**Crystals that contain zinc screened for a given minimum direct gap**

Among 11 crystals that contain zinc, we looked for a crystal with a minimum direct gap of 1.61 eV, within 0.09 eV. Each candidate was calculated separately with r2SCAN in the unnamed code. Before the search, the mean atomic mass of every candidate was already known. The values are listed here.

```
candidate        structure  mean atomic mass (u)
MgZn3O4               R-3m                  35.6
ZnCd2Se3                Cc                  87.9
ZnGeO3                Pnma                  37.2
Sr2ZnCu2S2O2        I4/mmm                  51.5
ZnP4                P2_1/c                  37.9
ZnIn2SnO6               R3                  51.0
ZnCu2GeTe2Se2           P1                  84.8
Zn3HgTeS3               Cm                  77.6
ZnSe           zinc blende                  72.2
Zn2Cd2HgS5             R3m                  71.6
MgZn3S4               P3m1                  43.6
```

We used a trend seen in earlier results for crystals that contain zinc: a higher mean atomic mass mostly went with a smaller minimum direct gap. The calculation for the first candidate, ZnCu2GeTe2Se2, gave 0.26 eV. Since the value was too low, the next candidate had a lower mean atomic mass. This was Sr2ZnCu2S2O2, with a mean atomic mass of 51.5 u, and it gave 1.55 eV. This was the crystal in question, found after two runs.